We want to find, among 11 films with (110) faces, one with a surface energy of 1.67 J/m² give or take 0.06 J/m². Each candidate is calculated in turn using SIESTA 5.4.2 with LDA.

The table below lists the mean nearest-neighbour distance of each candidate, taken from earlier calculations.

| candidate | crystal structure | film | mean nearest-neighbour distance (Å) |
|---|---|---|---|
| Pd(110) | fcc | 6.9 Å | 2.6311 |
| InN(110) | zinc blende | 8.8 Å | 2.1112 |
| PdSi(110) | P4/nmm | 9.6 Å | 2.4194 |
| MgCdAg2(110) | Heusler | 4.7 Å | 2.8073 |
| CaTe(110) | rock salt | 6.7 Å | 3.0646 |
| MgAu(110) | CsCl type | 6.9 Å | 2.7557 |
| Ti2C(110) | Fd-3m | 4.3 Å | 2.0696 |
| TiN(110) | rock salt | 10.4 Å | 2.0343 |
| SrSe(110) | rock salt | 6.6 Å | 3.0275 |
| GeSnSb2(110) | I-42d | 11.5 Å | 2.8194 |
| MgF2(110) | rutile | 13.1 Å | 1.9427 |

For films with (110) faces, earlier calculations suggest that as mean nearest-neighbour distance rises, surface energy tends to fall. The choice of the next candidate follows this trend. For TiN(110), the first candidate, we get 3.41 J/m². Above target. Going to a larger mean nearest-neighbour distance, we calculate GeSnSb2(110) (2.8194 Å) and get 0.48 J/m². The last two results, joined by a straight line, point to a mean nearest-neighbour distance near 2.5005 Å. Running PdSi(110), whose mean nearest-neighbour distance of 2.4194 Å is the nearest among those left, gives 1.16 J/m². A straight line through the last two results puts the target at a mean nearest-neighbour distance of about 2.1194 Å. Of the candidates left, InN(110) comes nearest with 2.1112 Å, and it gives 1.65 J/m². That matches 1.67 J/m² within the tolerance, so this crystal is the one, found after four runs.